Calculations with Tersoff in LAMMPS determine the biaxial strain in the (001) plane at which the strain normal to the plane of SiC (I-4m2) comes to -1.68 %, within 0.20 %. The available settings are limited to -2, -1, +1 and +2 %.

Starting at +1 % gives a value of -0.79 %.

It is known that a crystal that is stretched in a plane usually gets thinner across it. The value so far being too high, +2 % was chosen next and gave -1.57 %. The target of -1.68 % is met within the tolerance, and the search is complete.